The task is to find a crystal with a maximum zone-centre phonon frequency without LO shift of 836 cm⁻¹, within 20 cm⁻¹, among 9 crystals that contain aluminium. Each candidate is calculated separately with PBEsol in the unnamed code.

We know the mean atomic mass of all candidates beforehand. It is given in the table.

```json
[
  {"candidate": "Ti3AlRu2 (P4/mmm)", "mean atomic mass (u)": 62.1},
  {"candidate": "AlIn2Cu3O6 (C2/m)", "mean atomic mass (u)": 45.3},
  {"candidate": "Al3AgAs2Se2 (P-4m2)", "mean atomic mass (u)": 62.1},
  {"candidate": "Y3AlN4 (R-3m)", "mean atomic mass (u)": 43.7},
  {"candidate": "AlInBN3 (P3m1)", "mean atomic mass (u)": 32.4},
  {"candidate": "AlIn4N5 (R3m)", "mean atomic mass (u)": 55.6},
  {"candidate": "AlAsN2 (P3m1)", "mean atomic mass (u)": 32.5},
  {"candidate": "Y3ScAl4In4N12 (P3m1)", "mean atomic mass (u)": 43.6},
  {"candidate": "AlGaCu2Te4 (I-4)", "mean atomic mass (u)": 91.8}
]
```

Among crystals that contain aluminium, a higher mean atomic mass has in earlier results mostly gone together with a lower maximum zone-centre phonon frequency without LO shift. The search draws on this tendency.

The search starts with AlIn4N5. The result is 736 cm⁻¹.

This is too low, so a crystal with a lower mean atomic mass comes next. It is AlIn2Cu3O6, with a mean atomic mass of 45.3 u, and it gives 688 cm⁻¹.

The result for AlIn2Cu3O6 moved away from the target, against the rule of thumb. The mean atomic mass is evidently not all that counts. The search continues. Since the value is too low, the next candidate should have a lower mean atomic mass. For AlAsN2 (32.5 u), the result is 843 cm⁻¹.

The result falls within the tolerance around the target. This crystal is therefore the one looked for, found after three runs.